For Pt2SiGe (Pmn2_1), the aim is to find the biaxial strain in the (010) plane at which the in-plane stress comes to -0.53 GPa within 0.10 GPa. Calculations with SevenNet-l3i5, carried out in SevenNet, settle the matter. The calculations, however, can be carried out only at the settings -1, -0.5, +0.5 and +1 %, and the answer must therefore be sought among these values.

Starting at +0.5 %, one obtains 0.58 GPa. It is known that more stretching needs more tensile stress. With the current value too high, this fixes the side on which the search must continue, and the run with -1 % returned -1.02 GPa. A linear estimate from the last two results places the target at about -0.54 %, so the next run is made at -0.5 %, the closest setting available, and gives -0.54 GPa. This meets the target -0.53 GPa within the tolerance, which concludes the search after three runs.